### Locating the thickness of a film with (010) faces that gives ZrHfN (Cmmm) a chosen density of states near the Fermi level

Target: a density of states near the Fermi level of 0.91 states/eV per atom for ZrHfN (Cmmm), within 0.01 states/eV per atom. The setting varied is thickness of a film with (010) faces, and each run uses PBE in VASP. Runs can be performed only at 3.8, 7.7, 11.5 and 15.4 Å.

At 11.5 Å, the first result is 0.70 states/eV per atom. The result falls short of the target. To find the direction, a second run is made at 3.8 Å, which gives 0.91 states/eV per atom. This is within the tolerance, so the search ends.